# Target density of states near the Fermi level of ScAl (CsCl type): search over thickness of a film with (110) faces

Which thickness of a film with (110) faces gives ScAl (CsCl type) a density of states near the Fermi level of 0.566 states/eV per atom, within 0.010 states/eV per atom? This is determined with PBEsol in VASP. Runs are possible only at the following settings: 7.1, 11.8, 16.6 and 21.3 Å.

Starting at 7.1 Å gives 1.041 states/eV per atom. Because the first run, at the end of the range, already came out too high, the search moves to the remaining side and continues with 16.6 Å: 0.560 states/eV per atom. This is within the tolerance. The search is complete after two runs.